Choosing among crystals of space group Fm-3m to match a set linear thermal expansion coefficient at 300 K

Using PBEsol in VASP, we look through 12 crystals of space group Fm-3m one by one for a linear thermal expansion coefficient at 300 K of 15.31 ×10⁻⁶/K, within 1.00 ×10⁻⁶/K. The shear modulus of each candidate is already known from earlier calculations and is listed below.

| candidate | shear modulus (GPa) |
|---|---|
| TaW3 | 131.9 |
| Ta3V | 56.6 |
| Li3Au | 10.9 |
| Sc6InSnC2 | 88.4 |
| Cs2InAgCl6 | 12.1 |
| Cr3Mo | 123.3 |
| TaNbIr6 | 229.7 |
| Sc6InSnB2 | 68.1 |
| Sr2RuH6 | 33.4 |
| CrW3 | 143.2 |
| Cs2LiBiCl6 | 11.5 |
| Ta3W | 76.4 |

Among crystals of space group Fm-3m, a higher shear modulus has mostly gone with a smaller linear thermal expansion coefficient at 300 K in earlier results. We use this to choose the next candidate. The first candidate is CrW3, and its linear thermal expansion coefficient at 300 K comes out as 4.98 ×10⁻⁶/K. Too low, then, so we look for a lower shear modulus and pick Sc6InSnC2 (88.4 GPa). The result is 7.96 ×10⁻⁶/K. Since the value is too low, a crystal with a lower shear modulus comes next. That is Sc6InSnB2, at 68.1 GPa, and it yields 9.08 ×10⁻⁶/K. The value falls short of the target, which points to a lower shear modulus. The next candidate is Sr2RuH6, with 33.4 GPa, giving 15.31 ×10⁻⁶/K. This crystal is the one sought, which ends the search after four runs.